Problem: at which thickness of a film with (10-10) faces does the electron affinity of MgSe (wurtzite) reach 3.699 eV, to within 0.006 eV? This is answered by calculations with PBEsol in GPAW. Only 7.3, 11, 14.6 and 18.3 Å may be used as settings for the runs.

At 7.3 Å the result is 3.596 eV. Since the first run was already at an end of the range and came out too low, all remaining settings lie on one side. 11 Å is next and gives 3.663 eV. Continuing in the same direction, at 14.6 Å the result is 3.699 eV. This is within the tolerance of the target, so the search ends here.

The table below lists every run described above, in the order in which it was carried out.

| thickness (Å) | electron affinity (eV) |
|---|---|
| 7.3 | 3.596 |
| 11 | 3.663 |
| 14.6 | 3.699 |